Tuning the minimum direct gap of Ba2HfTiO6 (P4/mmm) through the biaxial strain in the (001) plane

To find the biaxial strain in the (001) plane at which Ba2HfTiO6 (P4/mmm) attains a minimum direct gap of 2.240 eV, within 0.006 eV, we performed a series of r2SCAN calculations with VASP 6.6.1. The structures entering the calculations were taken from an earlier relaxation with PBEsol. Since runs are possible only at 0, +1.2, +2.4 and +3.6 %, the answer is restricted to these values.

Starting at 0 %, we obtain 2.370 eV.

With the first run at the edge of the range giving too high a value, the search could continue in one direction only, and the run at +1.2 % then gave 2.339 eV.

The last step moved the value in the right direction but not far enough, so we continued to +3.6 %, which gives 2.244 eV.

This is close enough to the target of 2.240 eV to fall within the tolerance, which ended the search.